Tuning the mean nearest-neighbour distance of Fe (bcc) by biaxial strain in the (001) plane

This search looks for the biaxial strain in the (001) plane at which the mean nearest-neighbour distance of Fe (bcc) hits 2.3942 Å to within 0.0010 Å, using LDA as implemented in GPAW 26.7.0. Only -1.6, -0.8, 0, +0.8 and +1.6 % are available as settings for a run.

The first run, at -1.6 %, gives 2.3778 Å.

The value so far is too low. Since stretching a crystal usually moves its atoms apart, the next setting to try is 0 %, which gives 2.3878 Å.

From the last two runs, a straight line predicts the target at roughly +1.02 %. The nearest setting on offer is +0.8 %. It yields 2.3937 Å.

This is close enough. The answer is +0.8 %, with 2.3937 Å.